Tuning the band gap of HfGe3O8 (Immm) by strain along [010] under uniaxial stress

The task is to determine the strain along [010] under uniaxial stress that brings the band gap of HfGe3O8 (Immm) to 1.08 eV, allowing a deviation of 0.01 eV. Each run is a PBE calculation in CP2K. Consider only -1.5, -0.75, 0, +0.75 and +1.5 %, since runs at any other setting are not possible here.

At 0 %, the calculation yields 1.11 eV. Too high. To learn which way to move, a second run follows at −0.75 %, giving 1.15 eV. From the last two runs, a linear estimate gives +0.56 %. The run at the nearest setting, +0.75 %, yields 1.08 eV. The result is within the tolerance of the target value, so no further run is needed. The search took three runs.